# How the pressure sets the lattice parameter a of GaIn3Te4 (I422)

The question is simple: for which pressure does the lattice parameter a of GaIn3Te4 (I422) come to 8.337 Å, within a margin of 0.009 Å? Calculations with r2SCAN in VASP 6.6.1 supply the answer. The choice is limited, as the calculations can be carried out only at 0, 0.5, 1 and 1.5 GPa.

At 0 GPa, the starting point, the result is 8.468 Å. Because pressure usually shortens the lattice parameters, a value that is too high points towards 1 GPa. Running that setting yields 8.336 Å. The result is within the tolerance, so the search finishes after two runs. If we interpolate between the runs, the setting for exactly 8.337 Å is about 0.992 GPa.